The search concerns W5Mo3N8 (C2/m) and asks which strain along [001] under uniaxial stress brings its mean nearest-neighbour distance to 2.169 Å, within 0.002 Å. The answer is obtained from TPSS calculations in VASP. Calculations are available only at -2.4, -1.2, 0, +1.2 and +2.4 %.

Starting at 0 %, the calculation gives 2.177 Å. So far the result is too high. It is known that stretching a crystal usually moves its atoms apart. The search therefore moves to -2.4 %, and the result there is 2.163 Å. A straight line through the two most recent results suggests the target near -1.4 %. The closest available setting is at -1.2 %, and there the value is 2.170 Å. This is within the tolerance of the target, and the search ends here.